At which biaxial strain in the (001) plane does the mean nearest-neighbour distance of Cs2NaInCl6 (Fm-3m) come to 2.751 Å, within 0.001 Å? We answer this with calculations using PBEsol in VASP 6.6.1. The settings available for the runs were -1.6, -0.8, 0, +0.8 and +1.6 %, and no others.

The first run, at +1.6 %, gives 2.779 Å. The value so far is too high. Since stretching a crystal usually moves its atoms apart, the next setting should lie on the side that corrects this, so we try 0 %, which gives 2.776 Å. The step helped but fell short, so we push on to -0.8 %. The result is 2.763 Å. A straight line through the last two runs reaches the target at about -1.54 %. The nearest available setting is -1.6 %, which gives 2.751 Å. Since the result now agrees with the target within the tolerance, no further runs are needed.